Finding the biaxial strain in the (100) plane that gives Sn5SbAs6 (Cm) the wanted volume per atom

The task is to find out at which biaxial strain in the (100) plane the volume per atom of Sn5SbAs6 (Cm) equals 26.037 Å³, within 0.030 Å³, using calculations with PBE in the unnamed code. We can only run the calculations at the following settings: -1, -0.5, 0, +0.5 and +1 %. Values in between are not available.

Our first run is at 0 %. It gives 26.179 Å³. The current result is too high. We can use what we know, namely that stretching a crystal usually gives it more volume, to pick −1 % as the next setting. It gives 25.910 Å³. Following a straight line through the last two runs, the target should be at about −0.53 %. So we try −0.5 %, the nearest available setting, and get 26.043 Å³. This result is within the tolerance, and we are done after three runs.

Here are all the runs from this walkthrough, shown in the order we ran them.

```
strain (%),volume per atom (Å³)
0,26.179
-1,25.910
-0.5,26.043
```